Our question is simple to state: what strain along [110] under uniaxial stress brings the volume per atom of CdO (rock salt) to 13.66 Å³, to within 0.01 Å³? Calculations with PET-OMat-S in UPET will tell us. Runs are available at -0.8, 0, +0.8 and +1.6 % and at no other settings.

The first run, at +1.6 %, gives 13.76 Å³. A value that is too high can be corrected with some basic physics: stretching a crystal usually gives it more volume. So we move to +0.8 %. This gives 13.72 Å³. We are closer but not there yet. A run further on, at 0 %, gives 13.69 Å³. The straight line through our last two points crosses the target near -0.80 %. Running at -0.8 %, the closest setting, gives 13.65 Å³. We are now close enough to the target of 13.66 Å³, and the search is complete after four runs.